Calculations at the MACE-MPA-0 level in MACE are used here to find at which biaxial strain in the (0001) plane the strain normal to the plane of AlGaO3 (R3m) equals -0.5 %, within 0.1 %. We can run the calculations at -2, -1, +1 and +2 %, and at no other settings.

The search begins at -2 %, which gives 1.3 %. So far the result is too high. It is known that a crystal that is stretched in a plane usually gets thinner across it. Following this, the search moves to -1 % and obtains 0.6 %.

Following a linear estimate from the last two results, the target lies near +0.6 %, so the next run is at +1 %. It gives -0.6 %. This lies within the tolerance, so the search ends here.